# SiGe (Cm): matching a target in-plane stress through the biaxial strain in the (001) plane

Our goal was an in-plane stress of 2.91 GPa, within 0.30 GPa, for SiGe (Cm). The question was which biaxial strain in the (001) plane gave this, and we found out by calculation with Tersoff in LAMMPS. We could only run calculations at -1.6, -0.8, +0.8 and +1.6 %, so we limited the search to these settings.

We began with a run at +0.8 %, which gave 1.57 GPa.

We were too low at this stage. Since more stretching needs more tensile stress, we moved to +1.6 %, on the side that should correct this. That run gave 3.05 GPa.

That result fell within the tolerance of the target, and we ended the search after two runs.

By interpolating between the runs, we found that the value would be exactly 2.91 GPa at about +1.524 %.